Among 16 crystals that contain zinc, a crystal with a band gap of 2.40 eV, within 0.09 eV, was sought by calculating the band gap of one candidate after another with PBEsol0 in VASP 6.6.1. The crystal structures used in these calculations had previously been relaxed with PBEsol. The candidates are listed below together with their known mean atomic masses.

```
candidate	mean atomic mass (u)
Zn3HgTe3Se (R3m)	107.31
ZnSiN2 (R3m)	30.37
ZnCdO2 (P3m1)	52.45
Zn2SeS (P-4m2)	60.45
Zn2TeSe (P3m1)	84.33
Zn2Hg2SeS3 (P3m1)	88.39
Zn4TeS3 (P-4m2)	60.66
ZnHg2Te3 (I-4m2)	141.56
Zn4CdTeS4 (Cm)	62.98
Sc2ZnSnO6 (P-6m2)	37.00
ZnCdSeS (R3m)	72.21
Zn4TeSe2S (Cm)	72.39
Zn4In2CuAgSe8 (Amm2)	80.90
MgZnSeS (P3m1)	50.18
MgZnSeS (I2_12_12_1)	50.18
Mg2ZnTe3 (I-4m2)	82.80
```

In earlier results for crystals that contain zinc, the band gap mostly falls as the mean atomic mass rises, and this relation guided which candidate came next.

Starting with Zn3HgTe3Se, the calculation gives a band gap of 1.32 eV.

As the value is below the target, ZnCdSeS is chosen next for its lower mean atomic mass of 72.21 u, and it gives 2.79 eV.

The straight line connecting the two most recent results reaches the target at a mean atomic mass of about 81.52 u, so Zn4In2CuAgSe8, with 80.90 u, is calculated next. It gives 2.08 eV.

According to a linear estimate, the target corresponds to a mean atomic mass of about 76.98 u. The candidate closest to this among those left is Zn4TeSe2S (72.39 u), with a result of 2.46 eV.

Its result meets the target of 2.40 eV within the tolerance, which identifies it as the crystal sought.